# Finding a crystal with a given longitudinal speed of sound among crystals of three elements

The aim is to identify, among 12 crystals of three elements, one with a longitudinal speed of sound of 3.6 km/s (within 0.2 km/s), calculating candidates one after another with PET-OMAD-S in UPET.

For each candidate, the known mean atomic mass is given in the following table.

```
candidate  structure  mean atomic mass (u)
CdSn3Se4        R-3m                    98
Cd3HgTe4       P-4m2                   131
HfTiSi4         F222                    56
Ru4Si3Sn          R3                    76
Si2GeSn         Fmm2                    62
CdPb2Te3       P-3m1                   152
Al4AsP3         P3m1                    34
CdHgS2          P3m1                    94
Nb2CuRu       P4/mmm                    88
Zr2VC3         P-3m1                    45
Sr6ZrO8        Fm-3m                    50
Al2InPt        P-3m1                    91
```

The choice of candidates was guided by earlier results for crystals of three elements, in which those with a higher mean atomic mass mostly show a lower longitudinal speed of sound.

1. For Al2InPt, the first candidate, the result is 3.9 km/s.
2. As the value is above the target, CdSn3Se4 is chosen next for its higher mean atomic mass of 98 u, and it gives 3.6 km/s.

Hence this crystal is the one being looked for, and no further candidates need to be examined.